The task is to find which of 12 films that contain arsenic has an electron affinity of 4.6 eV, to within 0.1 eV. Calculations with PBEsol in GPAW give the electron affinity of one candidate at a time.

The following table reports the mean nearest-neighbour distance of each candidate as known from earlier calculations.

```
candidate          crystal structure    film  mean nearest-neighbour distance (Å)
ScAlIn2As4(11-20)               P3m1  10.6 Å                               2.5432
Ga2AsP(11-20)                    R3m   8.0 Å                               2.3630
AlInSbAs(11-20)                 P3m1   4.3 Å                               2.5108
Tl3AsSe3(11-20)                  R3m   9.7 Å                               2.6631
NaZnAs(100)                   P4/nmm   6.2 Å                               2.6386
Al2Ga3Sb4As(010)                  Cm   8.6 Å                               2.5694
Ga2InSbAs2(11-20)               P3m1   8.4 Å                               2.5147
AlTlAsP(11-20)                  P3m1   8.2 Å                               2.4279
In3As2P(110)                  C222_1   5.7 Å                               2.5568
GaAlAs2(11-20)                   R3m   6.0 Å                               2.4532
GaAgAsBr(010)                     Cc   8.3 Å                               2.4669
BiAsO4(001)                   I4_1/a   5.8 Å                               1.8296
```

For films that contain arsenic, earlier results link a larger mean nearest-neighbour distance to a smaller electron affinity in most cases, and the search relies on this link.

1. First in line is Tl3AsSe3(11-20), with a calculated electron affinity of 3.6 eV.
2. That is too low, so the next candidate has a smaller mean nearest-neighbour distance: AlTlAsP(11-20), at 2.4279 Å. It gives 4.2 eV.
3. The linear estimate from the two latest results points to a mean nearest-neighbour distance near 2.2711 Å. The closest remaining candidate is Ga2AsP(11-20), at 2.3630 Å, which yields 4.2 eV.
4. Too low, so we pick a crystal with a smaller mean nearest-neighbour distance. The choice is BiAsO4(001), at 1.8296 Å, which gives 4.6 eV.

This matches the target of 4.6 eV, and the search stops after four runs.